# Finding a target maximum zone-centre phonon frequency without LO shift among crystals that contain arsenic

The target is a maximum zone-centre phonon frequency without LO shift of 547.1 cm⁻¹, with a tolerance of 20.0 cm⁻¹. The candidates are 15 crystals that contain arsenic. The maximum zone-centre phonon frequency without LO shift comes from PET-OMat-S calculations in UPET 0.3.1, one crystal at a time. Below is the volume per atom for every candidate. These values were calculated earlier.

```
candidate            volume per atom (Å³)
TiMn6Al3As3 (P-6m2)                 13.98
B4AsP2N (Amm2)                      10.85
CaLiAs (P-6m2)                      21.73
ZnGeAs2 (I-42d)                     23.55
Al2InAsN2 (Imm2)                    15.50
BaCoCuAs2 (I-4m2)                   20.79
Mg4As2Se (P4/mmm)                   23.27
CsHg4As3 (P4/mmm)                   29.49
Cs3KAg2As2 (Pm)                     37.06
GaInBAs3 (Imm2)                     21.88
GaIn4As3N2 (R3m)                    22.94
AlIn4AsN4 (Imm2)                    16.90
Ga4InSb3As2 (R3m)                   28.70
Ga3In2SbAs4 (Cm)                    27.26
SrCaAsCl (Pmmm)                     28.99
```

The choice is guided by earlier results for crystals that contain arsenic. In these, a larger volume per atom mostly comes with a lower maximum zone-centre phonon frequency without LO shift.

BaCoCuAs2 is calculated first. It gives 227.2 cm⁻¹.

Below the target. The search turns to B4AsP2N, whose volume per atom is 10.85 Å³, a smaller value. Its result is 906.0 cm⁻¹.

Linear estimate from the last two results: volume per atom of about 16.11 Å³. Nearest remaining candidate: Al2InAsN2, at 15.50 Å³. Result: 729.8 cm⁻¹.

Too high. AlIn4AsN4 is chosen next for its larger volume per atom of 16.90 Å³. The result is 548.7 cm⁻¹.

This crystal is the match. The search took four runs.